The task is to find, among 9 crystals of space group Pnma that contain oxygen, one with a minimum direct gap of 4.7 eV ± 0.1 eV. The candidates are calculated one after another with PBE in CP2K 2026.2. Before these calculations, the structures had been relaxed with a different method, PBEsol.

The following table gives the known mean atomic mass of every candidate.

```
candidate  mean atomic mass (u)
Sc2SnO5                   36.08
Al2SnO5                   31.58
Mg2SiO4                   20.10
TiO2                      26.62
MnO2                      28.98
LiHgPO4                   43.21
AlHO2                     15.00
YHO2                      30.48
ScHO2                     19.49
```

For crystals of space group Pnma that contain oxygen, earlier results suggest that a higher mean atomic mass usually comes with a smaller minimum direct gap, so the choice follows that trend. We start with TiO2, which gives 3.3 eV. This is too low, so a crystal with a lower mean atomic mass is taken next: ScHO2, with 19.49 u. It gives 4.7 eV. This crystal is the one sought, and the search ends.